### Picking one crystal from films that contain silver by its ionisation energy

This search goes through 12 films that contain silver, one at a time, until one shows an ionisation energy of 5.794 eV within 0.070 eV. Method: PBE in VASP 6.6.1. The candidates, with band gap as known from earlier calculations:

| candidate | crystal structure | film | band gap (eV) |
|---|---|---|---|
| AgGaS2(110) | – | 8 Å, S at the surface | 1.65 |
| LiAgF2(100) | Pmn2_1 | 6.3 Å | 1.80 |
| Li5Zn7Ag2P7(110) | – | 14 Å, Ag at the surface | 0.57 |
| Na3Ag2Cl5(100) | C2/m | 5.7 Å | 2.34 |
| AgInTe2(100) | P-42_1m | 7.3 Å | 0.77 |
| Tl2Ag2AsCl(100) | Pmn2_1 | 6.9 Å | 0.86 |
| AgPS3(110) | C2/m | 17.0 Å | 1.45 |
| CsAgCl2(001) | Cmcm | 5.8 Å | 2.85 |
| ZnAg2SiSe4(100) | I-4 | 6.0 Å | 1.60 |
| AgHF2(10-10) | R-3m | 5.6 Å | 1.04 |
| Cu6Ag2SeO3(0001) | – | 12 Å, Se at the surface | 0.93 |
| AlAgSeS(010) | Cc | 12.5 Å | 1.69 |

Guide for the choice: in earlier results for films that contain silver, band gap and ionisation energy mostly rise together, a larger band gap with a higher ionisation energy. The first candidate is Tl2Ag2AsCl(100). Its ionisation energy comes out as 4.465 eV. Since the value is too low, Na3Ag2Cl5(100) is tried next for its larger band gap of 2.34 eV. It gives 6.181 eV. Following a straight line through the last two results, a band gap of about 2.01 eV should fit. LiAgF2(100), with 1.80 eV, is the nearest remaining and gives 6.318 eV. Contrary to the rule of thumb, LiAgF2(100) moved away from the target, so the band gap is not all that matters. The search continues. Since the value is too high, AgPS3(110) is tried next for its smaller band gap of 1.45 eV. It gives 5.724 eV. Found after four runs: this crystal is within the tolerance of the target value.